## Finding a crystal with the wanted effective electron mass among crystals of four elements

The question is which of 9 crystals of four elements has an effective electron mass of 0.75 mₑ, within 0.02 mₑ. I calculated candidates one at a time using PBE+D3(BJ) in VASP. For each candidate, the minimum direct gap from earlier calculations is as follows.

```
candidate            minimum direct gap (eV)
Au2PH2Cl (Pm)                          0.634
AlGa2BAs4 (Pm)                         0.688
Li2CuBr2Cl (P3m1)                      2.228
Nb2BiSbCl16 (C2)                       1.579
ZnSnTeSe (R3m)                         0.741
ScPTe2S2 (C2)                          0.347
Zr2Hf2SnS10 (P-3m1)                    1.478
TaReMo2S8 (Imm2)                       1.496
BeCdHgTe3 (P3m1)                       0.476
```

I chose the next candidate using a trend from earlier results for crystals of four elements: where the minimum direct gap is larger, the effective electron mass is mostly larger as well.

The first candidate is ZnSnTeSe, and its effective electron mass comes out as 0.33 mₑ. Too low. I moved to TaReMo2S8, whose minimum direct gap is larger at 1.496 eV, and got 0.76 mₑ. That matches the target of 0.75 mₑ within the tolerance, so this crystal is the one, found after two runs.